At which share of Te replaced by Se does the lattice parameter b of Ag2As2Te3S3 (Cm) reach 7.032 Å, within 0.030 Å? PBEsol calculations in the unnamed plane-wave code answer this. No setting other than 0, 33.3, 66.7 and 100 % can be run.

At 66.7 %, the first result is 7.272 Å.
Too high. With a single point the direction is unknown, so we try 100 %, which gives 7.052 Å.
After two runs, the search ends at 100 % with 7.052 Å, which meets the target of 7.032 Å.